Finding the biaxial strain in the (001) plane at which MnFeMo4B4 (P4/m) reaches a target mean nearest-neighbour distance

The aim is to find the biaxial strain in the (001) plane at which MnFeMo4B4 (P4/m) has a mean nearest-neighbour distance of 2.159 Å, to within 0.001 Å. The runs use SevenNet-0 in SevenNet. Keep in mind that runs are restricted to 0, +1, +2 and +3 %.

The search begins at 0 %, with a result of 2.151 Å. So far the result is too low. We know that stretching a crystal usually moves its atoms apart. That points to +1 %, which gives 2.154 Å. The linear estimate from the last two runs is about +2.7 %. The closest available setting is +3 %, and it gives 2.163 Å. Drawing a straight line through the last two results gives roughly +2.1 %. The nearest setting we can use is +2 %, and it gives 2.159 Å. This meets the target, and we stop.